# Finding a crystal with a given band gap among crystals that contain sodium

The task was to identify, among 11 crystals that contain sodium, a crystal with a band gap of 3.0 eV ± 0.2 eV. I calculated candidates one by one using LDA in VASP.

Known mean atomic mass of the candidates:

```
candidate	mean atomic mass (u)
NaHF2 (R-3m)	15.5
Na2Au (I4/mcm)	81.0
NaH (R-3m)	12.0
NaCl (rock salt)	29.2
NaHg3 (Fm-3m)	156.2
NaH (rock salt)	12.0
Na3HSe (Pm-3m)	29.8
NaCl (I4/mmm)	29.2
Na3Lu (Cu3Au type)	61.0
Na3SeI (Pm-3m)	55.0
K3Na (Fm-3m)	35.1
```

I guide the choice by a trend seen in earlier results for crystals that contain sodium: those with a higher mean atomic mass mostly have a smaller band gap.

My first calculation was for Na3Lu. It gave 0.0 eV.

The result is below the target. Next came NaH (R-3m), with a lower mean atomic mass of 12.0 u, which gave 3.1 eV.

This is the crystal the search was meant to find, and no further candidates need checking.